Target: a density of states near the Fermi level of 0.42 states/eV per atom, within 0.02 states/eV per atom, among 8 crystals of space group P3m1 that contain nitrogen. Candidates are computed one by one using PBE in VASP. From earlier calculations, the candidates have the following volumes per atom:

| candidate | volume per atom (Å³) |
|---|---|
| AlGa2BAs2N2 | 14.98 |
| MgGeSbN | 21.31 |
| Al2GaSb2N | 23.10 |
| ZrTiTaN3 | 10.84 |
| ZrTiCrN3 | 10.16 |
| ZrTiWN3 | 10.60 |
| TaNb3N4 | 13.20 |
| ZrTiMoN3 | 10.60 |

Earlier results show that, for crystals of space group P3m1 that contain nitrogen, the density of states near the Fermi level is mostly lower when the volume per atom is larger. This guides which candidate comes next.

The first candidate is Al2GaSb2N, with a density of states near the Fermi level of 0.20 states/eV per atom.

Too low. Next is AlGa2BAs2N2, with the smaller volume per atom of 14.98 Å³, giving 0.10 states/eV per atom.

The result for AlGa2BAs2N2 moved away from the target, against the rule of thumb, so the volume per atom is not all that counts. The search continues. Since the value is too low, we pick ZrTiCrN3 with its smaller volume per atom (10.16 Å³) and obtain 0.40 states/eV per atom.

The result is within tolerance, so this is the crystal sought, and the search ends after three runs.